This section searches 10 films that contain chlorine for one with an electron affinity of 1.64 eV, within 0.10 eV, calculating one candidate at a time with LAK in VASP. Geometries come from an earlier relaxation with PBEsol.

Listed below is the band gap for each candidate, as found in earlier calculations.

| candidate | crystal structure | film | band gap (eV) |
|---|---|---|---|
| AgBi2S3Cl(010) | P2_1/m | 6.0 Å | 1.283 |
| Li4PCl(11-20) | R-3m | 10.5 Å | 1.637 |
| RbCl(110) | CsCl type | 8.2 Å | 5.034 |
| SrCl2(010) | – | 13 Å, Cl at the surface | 5.596 |
| Mg2AsCl(11-20) | R3m | 8.7 Å | 1.379 |
| Ge4Cl(0001) | – | 13 Å, H-capped, Cl at the surface | 0.760 |
| BaPbH2Cl2(100) | – | 9 Å, Pb at the surface | 2.644 |
| PbCl2(100) | Pnma | 15.1 Å | 3.351 |
| Al2Ga2P3Cl3(100) | – | 10 Å, P at the surface | 1.948 |
| LiAg2BrCl2(11-20) | P3m1 | 7.7 Å | 2.821 |

Earlier results for films that contain chlorine show that those with a larger band gap mostly have a smaller electron affinity. This guides the choice of candidates. First comes Mg2AsCl(11-20), whose electron affinity comes out as 4.13 eV. Since the result is too high, the next candidate has a larger band gap. RbCl(110), with 5.034 eV, gives 0.80 eV. Since the result is too low, the next candidate has a smaller band gap. PbCl2(100), with 3.351 eV, gives 2.63 eV. After three runs, the search ends without a match. The results and the guiding rule place the band gap of the wanted crystal between 3.351 eV and 5.034 eV, but no candidate not yet tried lies in that interval. Closest result: RbCl(110), with 0.80 eV.